## A wanted density among crystals of the CsCl type

The question is which of 11 crystals of the CsCl type comes within 0.4 g/cm³ of a density of 3.8 g/cm³. Calculations with PBE in VASP 6.6.1 check one candidate at a time.

Already known for each candidate is the mean atomic mass, listed here:

```
candidate  mean atomic mass (u)
MgAu                     110.64
RbBr                      82.69
YNi                       73.80
CsH                       66.96
ZrCu                      77.39
KW                       111.47
LaBi                     173.94
AgAu                     152.42
ScRu                      73.01
LuHg                     187.78
HfMn                     116.71
```

In crystals of the CsCl type, a higher mean atomic mass usually comes with a higher density, according to earlier results. The search relies on this.

We start with AgAu. Its density comes out as 14.0 g/cm³. The value is too high. Next comes CsH, with a lower mean atomic mass of 66.96 u, and it gives 3.9 g/cm³. That is within the tolerance, so this crystal is the one sought. The search stops here.